For TiO2 (P4_2/mnm), which share of Ti replaced by Hf gives a mean nearest-neighbour distance of 1.9617 Å, within 0.0030 Å? We answer this with calculations in ABINIT, using PBEsol. Runs are possible at 0, 25, 50, 75 and 100 % and at no other settings.

The first run, at 25 %, gives 1.9541 Å. Too low, then. Since one run alone does not indicate the direction, we make a second at 50 % and obtain 1.9614 Å. Since this is close enough to 1.9617 Å, the search ends at this point.